Task: find which of 9 crystals that contain selenium has a maximum atomic spin moment of 1.171 μB, within 0.070 μB. Maximum atomic spin moment is calculated one candidate at a time with PBE in CP2K 2026.2. Structural relaxation was done separately, with PBE+D3(BJ), before these runs.

Earlier calculations give the density of states near the Fermi level for each candidate:

<table>
<tr><th>candidate</th><th>DOS within 0.2 eV of the Fermi level (states/eV per atom)</th></tr>
<tr><td>Hf2VTe3Se3 (P3m1)</td><td>0.433</td></tr>
<tr><td>HfTaVSe6 (R3)</td><td>0.433</td></tr>
<tr><td>LiV3Se6 (P-3m1)</td><td>0.551</td></tr>
<tr><td>NbVSe2S2 (P-6m2)</td><td>0.701</td></tr>
<tr><td>Zr2VTe3Se3 (P3m1)</td><td>0.467</td></tr>
<tr><td>TaReSe3S (P3m1)</td><td>0.776</td></tr>
<tr><td>HfVSe4 (P2/m)</td><td>0.428</td></tr>
<tr><td>ReMoSe3S (P3m1)</td><td>0.585</td></tr>
<tr><td>VPtSe3S (P3m1)</td><td>0.463</td></tr>
</table>

Earlier results for crystals that contain selenium show that those with a higher density of states near the Fermi level mostly have a smaller maximum atomic spin moment. This guides the choice of the next candidate.

1. Zr2VTe3Se3 is calculated first and gives 1.776 μB.
2. The result is above target. Next is ReMoSe3S, with a higher density of states near the Fermi level of 0.585 states/eV per atom, giving 0.163 μB.
3. The last two results, joined by a straight line, point to a density of states near the Fermi level of about 0.511 states/eV per atom. Next is LiV3Se6 (0.551 states/eV per atom): 0.974 μB.

The results and the guiding rule place the required density of states near the Fermi level between 0.467 states/eV per atom and 0.551 states/eV per atom, for a target of 1.171 μB. No remaining candidate has a density of states near the Fermi level in that range, so the search ends here. The nearest value obtained was 0.974 μB, for LiV3Se6.